**Adjusting strain along [11-20] under uniaxial stress to reach a target volume per atom for TiSiC2 (R3m)**

Calculations with PBEsol in the unnamed code are used to find the strain along [11-20] under uniaxial stress that gives TiSiC2 (R3m) a volume per atom of 11.562 Å³, with a tolerance of 0.010 Å³. Runs are available at -0.8, 0, +0.8 and +1.6 % and at no intermediate or further settings.

The first run, at 0 %, gives 11.585 Å³. The result so far is too high. Since stretching a crystal usually gives it more volume, the next run used −0.8 %, which gave 11.536 Å³. The search ends without a setting that fits. Between −0.8 % and 0 %, two neighbouring settings, the result passes 11.562 Å³, yet neither is close enough. The best is 0 % at 11.585 Å³. Interpolating linearly gives about −0.38 % for the target.